For InF3 (ReO3 type), we search for the biaxial strain in the (001) plane that brings the mean nearest-neighbour distance to 2.07 Å. A result within 0.01 Å counts as a match. The method is PBEsol, and the program is GPAW 26.7.0. Only the following settings are possible for the runs: -3.6, -2.4, -1.2 and 0 %.

We start at -3.6 %. The result is 2.02 Å.

The value so far is too low. We know that stretching a crystal usually moves its atoms apart. So the next run used -1.2 %. It gave 2.05 Å.

From the last two runs, a straight line puts the target near +0.4 %. We use 0 %, which is nearest. This gives 2.07 Å.

That is close enough to the target of 2.07 Å. The search stops here.